# Target band gap of HC4BrN (P-1) and the corresponding biaxial strain in the (100) plane

The question is at which biaxial strain in the (100) plane the band gap of HC4BrN (P-1) comes to 1.719 eV, within 0.007 eV. It was answered by calculations with r2SCAN+D3(BJ) using the unnamed plane-wave code. No settings other than 0, +1.2, +2.4 and +3.6 % can be used in the calculations.

The first run, at +3.6 %, gave 1.733 eV.

Since the first run, at the outermost setting, gave too high a value, only one direction was left open. Accordingly, +1.2 % was examined next, and 1.657 eV was obtained.

Since the target falls between the values obtained at +1.2 % and +3.6 %, the next run was placed at +2.4 %, giving 1.696 eV.

No setting was found to meet the target. Results for +2.4 % and +3.6 %, which are adjacent among the available settings, enclose 1.719 eV, yet both lie outside the tolerance. Linear interpolation places the target near +3.1 %. The closest result, 1.733 eV, was obtained for +3.6 %.